This brief records a search among 12 crystals that contain lanthanum for a maximum zone-centre phonon frequency without LO shift of 289 cm⁻¹ (tolerance 30 cm⁻¹). Each candidate is calculated in turn with SevenNet at the SevenNet-0 level.

The bulk modulus of each candidate is known from earlier calculations and is listed below.

| candidate | structure | bulk modulus (GPa) |
|---|---|---|
| LaTaSiGeO8 | I-4m2 | 162.17 |
| La4InGe4Sn | P4/m | 57.78 |
| KLaZr2O6 | Pmm2 | 126.76 |
| La2YCu3O6 | C2/m | 102.02 |
| LaGa2BiO6 | P4/mmm | 174.06 |
| LaScTa2O8 | Cm | 88.03 |
| BaLaCu2O6 | P4/mmm | 141.01 |
| LiLa3In4 | I4mm | 41.94 |
| LaSbO4 | Cmc2_1 | 124.74 |
| LaAl3Hg | I4mm | 73.19 |
| LaLuPCl | R3m | 58.69 |
| LaYGa2O6 | P4/mmm | 179.78 |

Previous calculations on crystals that contain lanthanum show that a higher maximum zone-centre phonon frequency without LO shift is mostly found together with a higher bulk modulus. The next candidate is chosen with this in mind.

1. The search starts with LaAl3Hg, and the result is 328 cm⁻¹.
2. The value lies above the target. Moving to a lower bulk modulus, the next choice is LaLuPCl (bulk modulus: 58.69 GPa), with the result 302 cm⁻¹.

Since the value is sufficiently close to the target of 289 cm⁻¹, this is the crystal that was being looked for. The search required two runs.